This search looks for the strain along [1-100] under uniaxial stress giving NaLiTa2O6 (R32) a minimum direct gap of 2.888 eV, with a tolerance of 0.010 eV. Each run is a vdW-DF-cx calculation in VASP 6.6.1. The geometries used here come from an earlier relaxation with PBE. For reference, the available settings are 0, +1.5, +3 and +4.5 %, and no others.

Starting at 0 %, the result is 2.991 eV.

Value too high on the first run, at the limit of the range. With only one side left to try, +3 % is the obvious next step. It returns 2.894 eV.

Inside the tolerance, so no further runs are needed. Two runs in all.